My goal was a change in volume per atom of -6.679 % for Al2Cu9Ru (P-3m1), within 0.200 %, by adjusting the pressure. I did the calculations in SevenNet at the SevenNet-0 level. Of all the settings, only 2.5, 5, 7.5 and 10 GPa are open to me for runs.

I started at 7.5 GPa and got -5.180 %. Since the value was too high and one run says nothing about the direction, I checked 10 GPa too and found -6.579 %. That falls within the tolerance, so I did not need further runs. It took two runs in all.